Among 11 crystals that contain molybdenum, we seek one whose mean nearest-neighbour distance is 2.6678 Å, to within 0.0200 Å. Each candidate is calculated in turn with MACE-MPA-0, using MACE.

The table below gives the mean atomic mass of every candidate, which is known beforehand.

```
candidate,structure,mean atomic mass (u)
ZrMoN2,P-3m1,54
Hf3Ti2MoN6,Pm,68
NbMo3,Cu3Au type,95
CrNi6Mo,P2_1/m,63
HfMoS3,P2_1/m,74
MoC2,P6_222,40
HfW2MoN4,P-3m1,87
ZrTaAl12WMo,Pmm2,55
IrMoTe2Se2,P2/m,117
W3Mo,Fm-3m,162
AgMo,Cmmm,102
```

Among crystals that contain molybdenum, a higher mean atomic mass has mostly gone together with a larger mean nearest-neighbour distance in earlier results. We use this tendency to choose among the candidates.

The search starts at Hf3Ti2MoN6, whose calculated mean nearest-neighbour distance is 2.1640 Å.

As the result is too low, we proceed to AgMo, whose mean atomic mass of 102 u is higher. The calculation gives 2.6744 Å.

The result matches the target of 2.6678 Å within the tolerance, so this is the crystal we were looking for.